This page follows a search among 9 crystals of two elements for a longitudinal speed of sound of 3.75 km/s, within 0.09 km/s. Each candidate gets its own PET-OMat-S calculation in UPET. Previous calculations supply the mean nearest-neighbour distance for all candidates. We list them here.

| candidate | structure | mean nearest-neighbour distance (Å) |
|---|---|---|
| Ti3Co | P4/mmm | 2.6458 |
| Fe4Pt | I4/mmm | 2.5058 |
| AcLa3 | Cu3Au type | 3.8024 |
| SnS2 | Pa-3 | 2.6167 |
| Ni2Cu7 | P-31m | 2.5239 |
| NiCu | P4/mmm | 2.5062 |
| Co5Ru3 | P-6m2 | 2.5230 |
| LuPt5 | P6/mmm | 2.7387 |
| Si5Pb | P-1 | 2.4064 |

Among crystals of two elements, a larger mean nearest-neighbour distance mostly goes with a lower longitudinal speed of sound, according to earlier results. This guides which candidate we try. For NiCu, the first candidate, we get 5.44 km/s. The result is too high. Next comes LuPt5, whose mean nearest-neighbour distance is larger at 2.7387 Å, and it yields 3.99 km/s. We need a lower result, so we take AcLa3, with a larger mean nearest-neighbour distance of 3.8024 Å. The calculation gives 2.25 km/s. No untried candidate lies in the range the search now points to. The results and the search rule call for a mean nearest-neighbour distance between 2.7387 Å and 3.8024 Å. The closest we get is 3.99 km/s, for LuPt5, so the search ends without a match.